Calculations with WC, performed in SIESTA 5.4.2, were used to establish at which biaxial strain in the (001) plane the mean nearest-neighbour distance of Ga3InAs2N2 (Pm) came to 2.1527 Å within a tolerance of 0.0009 Å. Runs were possible only at the following settings: 0, +0.75, +1.5 and +2.25 %.

Starting at 0 %, the calculation gave a value of 2.1464 Å. The current value was too low, and because stretching a crystal usually moves its atoms apart, the search turned to the side this implied. At +0.75 % the result was 2.1526 Å. The value was within the tolerance, so the search concluded after two runs.